The task is to identify, from 10 crystals of two elements, a crystal whose Sommerfeld coefficient equals 0.567 mJ/(K²·mol of atoms) within 0.080 mJ/(K²·mol of atoms). I proceed candidate by candidate, calculating the Sommerfeld coefficient with PBEsol+DMFT in w2dynamics. The geometries come from an earlier relaxation with r2SCAN+D3(BJ). The calculations assume a paramagnet at 600 K. From earlier calculations, the quasiparticle mass enhancement of each candidate is already known. I list these values in the following table.

```json
[
  {"candidate": "VSe2", "structure": "R3m", "mass enhancement": 1.60},
  {"candidate": "RuSe4", "structure": "C2/m", "mass enhancement": 1.06},
  {"candidate": "TiTe3", "structure": "P2_1/m", "mass enhancement": 1.07},
  {"candidate": "V2Se", "structure": "P4/nmm", "mass enhancement": 1.29},
  {"candidate": "NbO2", "structure": "Cm", "mass enhancement": 1.18},
  {"candidate": "TiTe2", "structure": "P6_3/mmc", "mass enhancement": 1.13},
  {"candidate": "TiS2", "structure": "P6_3/mmc", "mass enhancement": 1.06},
  {"candidate": "RuS4", "structure": "C2/c", "mass enhancement": 1.06},
  {"candidate": "MoTe2", "structure": "P2_1/m", "mass enhancement": 1.06},
  {"candidate": "TiSe2", "structure": "P6_3/mmc", "mass enhancement": 1.08}
]
```

For crystals of two elements, previous results indicate that the Sommerfeld coefficient is mostly larger when the quasiparticle mass enhancement is larger. This tells me which candidate to take next.

I began with NbO2, for which the Sommerfeld coefficient comes out as 2.201 mJ/(K²·mol of atoms). This is too high, so I turned to a crystal with a smaller quasiparticle mass enhancement: RuSe4, whose quasiparticle mass enhancement is 1.06. It gives 0.550 mJ/(K²·mol of atoms). I stop here, since this crystal meets the target of 0.567 mJ/(K²·mol of atoms).